**Ba2SO (R-3m): volume per atom against biaxial strain in the (0001) plane**

The target is a volume per atom of 26.17 Å³ for Ba2SO (R-3m), within 0.04 Å³. The setting to vary is the biaxial strain in the (0001) plane. Each run uses PBEsol in VASP. The available settings are -1, 0, +1 and +2 %, and no others.

Start at 0 %. The result is 25.62 Å³. At this point the value is too low. The next setting follows from a known fact: stretching a crystal usually gives it more volume. So we take +1 %. This gives 25.90 Å³. A straight line through the last two runs reaches the target at about +2.0 %. The nearest available setting is +2 %. It gives 26.18 Å³. The value lies within the tolerance, so we stop.